The question is which of 15 crystals that contain cadmium reaches an effective electron mass of 0.101 mₑ, to within 0.010 mₑ. Each candidate is calculated in turn using PBE+D3(BJ) in CP2K 2026.2.

For each candidate, the band gap was already available from earlier calculations:

```
candidate      structure  band gap (eV)
Mg2CdCl6            C2/m          4.154
GaInCdO4             R3m          0.595
Zn3CdTe2Se2         Cmm2          0.758
CdHgPCl             Pmm2          1.009
ZnCdP2S6              C2          1.910
Cd3TeSeS              Cm          0.508
Zn3CdTe2SeS           Cm          0.733
ZnCdSe2             P3m1          0.658
Cd2TeSe            P-4m2          0.475
Li2CdGeO4           C2/m          1.850
K2ZnCdO3            P2_1          1.024
ZnCdTeSe           P-4m2          0.597
CdH2O2             P-3m1          1.632
Zn6Cd2Te2SeS5       Cmm2          0.898
Cd3HgSe2S2          Pmm2          0.306
```

The choice was guided by earlier results for crystals that contain cadmium, among which those with a larger band gap mostly also have a larger effective electron mass.

The first candidate is CdHgPCl, and its effective electron mass comes out as 0.169 mₑ. The result is above the target, so we choose a crystal with a smaller band gap, namely Cd3TeSeS (0.508 eV). It gives 0.069 mₑ. A straight line through the last two results suggests a band gap near 0.668 eV. Of those remaining, ZnCdSe2 (0.658 eV) is closest, and it gives 0.073 mₑ. This is too low, so a crystal with a larger band gap is next: Zn6Cd2Te2SeS5, whose band gap is 0.898 eV. It gives 0.116 mₑ. A straight line through the last two results puts the target at a band gap of about 0.814 eV. Of the remaining candidates, Zn3CdTe2Se2 comes nearest (0.758 eV), and it gives 0.078 mₑ. From the results so far and the rule that guided the search, the wanted crystal should have a band gap between 0.758 eV and 0.898 eV. None of the untried candidates lies in this range. The closest result was that of Zn6Cd2Te2SeS5, with 0.116 mₑ.